At which share of O replaced by N does the distance to the site's neighbours of ZnSnO2 (Pm) reach 2.0808 Å, within 0.0030 Å? Calculations with PBE in VASP 6.6.1 answer this. The data set covers 0, 6.25, 12.5 and 25 % and no other settings.

First run: at 6.25 %, 2.0652 Å. The result is below the target. A second run at 25 % shows the direction. It gives 2.0873 Å.

The results at 6.25 % and 25 % bracket the target. We run at 12.5 %, which lies between them, and get 2.0718 Å. No setting meets the target. 12.5 % and 25 % are neighbours, and the target of 2.0808 Å lies between their results. Neither result is within the tolerance. The closest is 25 %, with 2.0873 Å. A straight line between the two results reaches 2.0808 Å at about 19.8 %.